Screening crystals that contain tellurium for a target minimum direct gap

Question: which of 12 crystals that contain tellurium reaches a minimum direct gap of 0.637 eV, to within 0.070 eV? Candidates are run one after another with PBEsol in Elk. The candidates and their known values of mean atomic mass are listed below.

| candidate | structure | mean atomic mass (u) |
|---|---|---|
| GaCuTe2 | I-42d | 97.1 |
| ZnTe | wurtzite | 96.5 |
| SiTe2 | I-42d | 94.4 |
| BeTe | wurtzite | 68.3 |
| Na2SnTeO6 | R-3 | 38.8 |
| BaTiTe3 | P3m1 | 113.6 |
| Ge3SnTe4 | Cm | 105.9 |
| KLaTe2 | R-3m | 108.3 |
| PbTe | rock salt | 167.4 |
| YTlTe2 | R-3m | 137.1 |
| ZnCd2Te3 | I-4m2 | 112.2 |
| LiSbTe2 | P-3m1 | 96.0 |

Since earlier results for crystals that contain tellurium show a higher mean atomic mass mostly going with a smaller minimum direct gap, the search follows that pattern when choosing candidates. We start with KLaTe2, which gives 2.039 eV. The result is above the target, so the next candidate should have a higher mean atomic mass. PbTe, with 167.4 u, comes out at 0.648 eV. This is the crystal the search was after, found after two runs.